**Setting the minimum direct gap of Si (diamond) by variation of thickness of a hydrogen-capped film with (111) faces**

The question addressed was at what thickness of a hydrogen-capped film with (111) faces the minimum direct gap of Si (diamond) would be 1.584 eV, with a tolerance of 0.020 eV. It was answered by a series of LDA calculations in GPAW 26.7.0. The calculations used structures that had previously been relaxed with PBEsol. Runs were possible only at the following settings: 6.3, 9.4, 12.6 and 15.7 Å.

Starting at 6.3 Å, the calculation gave a value of 1.920 eV.

Because the opening run sat at an extreme of the range and its result exceeded the target, the search continued from the one side left open. Setting 12.6 Å was tried next and yielded 1.630 eV.

Continuing in the same direction, the next calculation was carried out at 15.7 Å and gave 1.574 eV.

The value was within the tolerance, so the search concluded after three runs.